YSc4N5 (I4/mmm): setting the transverse strain by strain along [001] under uniaxial stress

For YSc4N5 (I4/mmm), the transverse strain depends on strain along [001] under uniaxial stress. Which value gives -0.11 %, within 0.02 %? PBE calculations in SIESTA 5.4.2 decide. Each run must use one of the listed settings. These are -1, -0.5, +0.5 and +1 %.

Run one is at -1 %. It yields 0.20 %. Here the result is too high. It is known that a crystal that is stretched in one direction usually shrinks across it. Following this, we try -0.5 %. It yields 0.10 %. Next comes a linear estimate. The last two runs point to about +0.55 %. At +0.5 %, the closest setting, the result is -0.10 %. It meets the tolerance. In total the search took three runs.